I ask which of 11 crystals of space group I-42m has a basal-plane lattice thermal conductivity at 300 K of 48.37 W/(m K), within 2.00 W/(m K), and calculate the basal-plane lattice thermal conductivity at 300 K one candidate at a time with PBEsol in VASP 6.6.1. The mean atomic mass is already known for every candidate and is listed below.

| candidate | mean atomic mass (u) |
|---|---|
| CdAg2SnTe4 | 119.66 |
| Al3InP4 | 39.96 |
| Al2GaInN4 | 36.82 |
| Zr3HfO8 | 48.35 |
| Al3InAs4 | 61.93 |
| NiSi3P4 | 33.36 |
| Ga3InP4 | 55.99 |
| AlGa2InP4 | 50.64 |
| Al3InSb4 | 85.35 |
| Al4As3P | 45.46 |
| CdAg2SiTe4 | 108.33 |

Since earlier results for crystals of space group I-42m mostly pair a higher mean atomic mass with a lower basal-plane lattice thermal conductivity at 300 K, I use the mean atomic mass to pick which candidate to try.

1. I begin with CdAg2SiTe4 and find a basal-plane lattice thermal conductivity at 300 K of 1.40 W/(m K).
2. The value lies below the target, so I select Ga3InP4, with a lower mean atomic mass of 55.99 u. I find 49.66 W/(m K).

This crystal matches the target of 48.37 W/(m K) within the tolerance, so it is the one I was looking for. The search took two runs.